Out of 10 crystals that contain selenium, we want one whose minimum direct gap comes to 0.8 eV, with a tolerance of 0.1 eV. The minimum direct gap is computed with LDA in CP2K 2026.2, one candidate after another. Structure relaxation was done beforehand, using r2SCAN.

For every candidate, the mean atomic mass is known beforehand and listed here.

```json
[
  {"candidate": "GaIn3Te2Se2 (C2)", "mean atomic mass (u)": 103},
  {"candidate": "Mg5SeS4 (Imm2)", "mean atomic mass (u)": 33},
  {"candidate": "Zn3CdTe2Se2 (Pm)", "mean atomic mass (u)": 90},
  {"candidate": "Na3SbSeS3 (R3m)", "mean atomic mass (u)": 46},
  {"candidate": "Rb2Se (antifluorite)", "mean atomic mass (u)": 83},
  {"candidate": "Zn5Se2S3 (Cm)", "mean atomic mass (u)": 58},
  {"candidate": "FeAsSe (P2_1/c)", "mean atomic mass (u)": 70},
  {"candidate": "MgZn3Te2Se2 (Pm)", "mean atomic mass (u)": 79},
  {"candidate": "La2Mn2Se2O3 (I4/mmm)", "mean atomic mass (u)": 66},
  {"candidate": "Cd5SeS4 (R3m)", "mean atomic mass (u)": 77}
]
```

Among crystals that contain selenium, a higher mean atomic mass mostly goes with a smaller minimum direct gap, according to earlier results. That helps us decide which candidate to try.

1. The search begins with Na3SbSeS3. Its minimum direct gap is 1.6 eV.
2. That is too high, so we move to a crystal with a higher mean atomic mass: La2Mn2Se2O3, at 66 u. It gives 0.8 eV.

We found it: La2Mn2Se2O3 comes out at 0.8 eV, within tolerance, after two runs.